**Finding the biaxial strain in the (0001) plane that gives MgZnO2 (P3m1) a set density**

The task: find the biaxial strain in the (0001) plane that gives MgZnO2 (P3m1) a density of 4.17 g/cm³, within 0.01 g/cm³. We calculate with PBE in SIESTA. Only a fixed set of settings is available: -1.5, 0, +1.5 and +3 %.

The first run, at 0 %, gives 4.09 g/cm³. Our current result is too low. Because stretching a crystal usually lowers its density, we choose -1.5 % next. That run gives 4.17 g/cm³. This lies within the tolerance of the target, so the search ends.